**Strain along [11-20] under uniaxial stress as a control on the density of SiTe2 (CdI2 type)**

At which strain along [11-20] under uniaxial stress would the density of SiTe2 (CdI2 type) come to 5.684 g/cm³, within 0.006 g/cm³? We answered this with r2SCAN+D3(BJ) runs in the unnamed plane-wave code. Runs were possible only at -3, -1.5, 0, +1.5 and +3 %.

The first run, at 0 %, gave 5.647 g/cm³.

-1.5 % came next and gave 5.671 g/cm³. It was chosen because the value had been too low and stretching a crystal usually lowers its density.

Following a straight line through the previous two runs to about -2.3 %, we ran at the nearest setting, -3 %, and obtained 5.703 g/cm³.

No setting met the tolerance. The target of 5.684 g/cm³ lay between the results for -3 % and -1.5 %, which are neighbouring settings, but neither was close enough. The closest was -1.5 %, at 5.671 g/cm³, and a straight line between the two results reached the target at about -2.1 %.